For MnFeGe2 (P2_1), we look for the strain along [100] under uniaxial stress that brings the mean nearest-neighbour distance to 2.3923 Å, allowing a tolerance of 0.0005 Å. Each run is a PET-OMat-S calculation in UPET. The settings open to us are limited to -1.6, -0.8, 0, +0.8 and +1.6 %, so only these can be considered.

We begin at −1.6 %, which gives 2.3873 Å. The result is too low. Physics helps with the next choice here: stretching a crystal usually moves its atoms apart. Following this, we move to −0.8 %, which gives 2.3899 Å. A straight line through the last two runs reaches the target at about −0.06 %. The nearest setting available is 0 %, which gives 2.3925 Å. That lies close enough to the target of 2.3923 Å, and the search is complete after three runs.

The table below lists all the runs described above, in the order in which they were carried out.

| strain (%) | mean nearest-neighbour distance (Å) |
|---|---|
| −1.6 | 2.3873 |
| −0.8 | 2.3899 |
| 0 | 2.3925 |